Search for a specified work function in films that contain silicon

This section identifies which of 9 films that contain silicon reaches a work function of 4.7 eV to within 0.1 eV. Each candidate is calculated in turn with PBEsol in the unnamed plane-wave code.

Earlier calculations provide the mean nearest-neighbour distance of each candidate, listed as follows.

```
candidate           crystal structure                    film  mean nearest-neighbour distance (Å)
TiTaSi2Ge2(100)                    C2                   4.2 Å                                 2.54
Ti4PdSi2Ge(010)                     –  7 Å, Pd at the surface                                 2.53
CoIrSiGe(100)                    P2_1                   9.2 Å                                 2.31
TiRu2Si(110)                  Heusler                  18.9 Å                                 2.54
MgAl3Si2(010)                       –  7 Å, Si at the surface                                 2.59
Nb3W2Si5C10(11-20)                  –   8 Å, W at the surface                                 1.90
ScVSi4(110)                      F222                   6.2 Å                                 2.48
TiSiGe(001)                      C2/c                  10.8 Å                                 2.55
VW3Si6Ge2(100)                   C2/m                  11.8 Å                                 2.55
```

Earlier results for films that contain silicon show that those with a larger mean nearest-neighbour distance mostly have a smaller work function. This guides the choice of candidates.

The calculation begins with TiTaSi2Ge2(100) and yields 4.4 eV.

The value is too low. We therefore turn to CoIrSiGe(100), whose mean nearest-neighbour distance is smaller at 2.31 Å, and obtain 4.7 eV.

This matches the target of 4.7 eV, so the search ends with this crystal.